# Selecting a crystal from crystals that contain sulfur by its minimum direct gap

This search looks among 17 crystals that contain sulfur for one whose minimum direct gap equals 1.764 eV, within 0.200 eV. Candidates are calculated one after the other with HSE03 in VASP. The calculations start from structures that were relaxed earlier with r2SCAN+D3(BJ).

The following table gives the mean atomic mass of every candidate, which is known in advance.

```
candidate,structure,mean atomic mass (u)
TiSn2Se2S4,P3m1,63.5
BeS,wurtzite,20.5
HfTiS4,P2/m,59.1
TiSn2Se5S,P3m1,79.1
W2TeS3,Pmc2_1,98.6
Ga4SeS3,Cm,56.8
Mo2TeSeS2,P3m1,77.1
BeS,P-3m1,20.5
Sb2TeSeS,R3m,96.4
Mo4TeSe4S3,P3m1,77.0
WSnSeS3,P3m1,79.6
NbGaSe2S2,Pm,64.1
W4TeSe4S3,P3m1,106.3
Bi4Te3S3,R3m,131.5
WMo3S8,Imm2,60.7
BeS,NiAs type,20.5
Cu2WS4,I-42m,62.7
```

In earlier results for crystals that contain sulfur, the minimum direct gap mostly falls as the mean atomic mass rises, so that a higher mean atomic mass goes with a smaller minimum direct gap. The candidates are chosen accordingly.

The search begins with WSnSeS3, which gives 1.425 eV. The result is below the target. The search therefore moves to a crystal with a lower mean atomic mass, Mo4TeSe4S3 (77.0 u), which gives 0.863 eV. The value for Mo4TeSe4S3 went in the wrong direction, despite what the mean atomic mass suggested. The mean atomic mass alone does not fix the result, so the search carries on. To bring the value up, the next candidate should have a lower mean atomic mass. The choice is WMo3S8, at 60.7 u, which gives 1.869 eV. This crystal is the one that was looked for, so the search ends here.